**Which of the crystals that contain cobalt has the wanted volume per atom**

The aim is to find, among 14 crystals that contain cobalt, one whose volume per atom is 14.5 Å³ within 0.4 Å³. Candidates are done one at a time, with PBE+U in VASP 6.6.1.

Known beforehand is the mean atomic mass of every candidate:

| candidate | structure | mean atomic mass (u) |
|---|---|---|
| Co5RuO8 | Cm | 37.4 |
| Li2CrCoO4 | Imma | 23.6 |
| ZnCoSbO4 | P4_322 | 44.3 |
| Li3Co3TeO8 | C2/m | 30.2 |
| EuInCoSn3 | Cmmm | 113.6 |
| CoAg2P2O7 | C2/c | 37.4 |
| Rb2NaCoF6 | I4/mmm | 36.7 |
| Mn4CdCoO8 | F-43m | 37.1 |
| KMnCoO4 | Pmmn | 31.0 |
| Rb3Co2O4 | Cmcm | 48.7 |
| YCo3B4O12 | R32 | 25.0 |
| NaMnCoF6 | P4_2nm | 27.9 |
| Sr3CoMo2O9 | Cmcm | 43.8 |
| CoNiO3 | R-3 | 33.1 |

For crystals that contain cobalt, earlier results link mean atomic mass and volume per atom. A higher mean atomic mass usually comes with a larger volume per atom. The next candidate is chosen on this basis.

1. The search starts with KMnCoO4, whose volume per atom is 13.0 Å³.
2. The value is too low. So the next pick is CoAg2P2O7, whose mean atomic mass is higher, at 37.4 u. It gives 14.6 Å³.

This crystal meets the target of 14.5 Å³. The search stops here.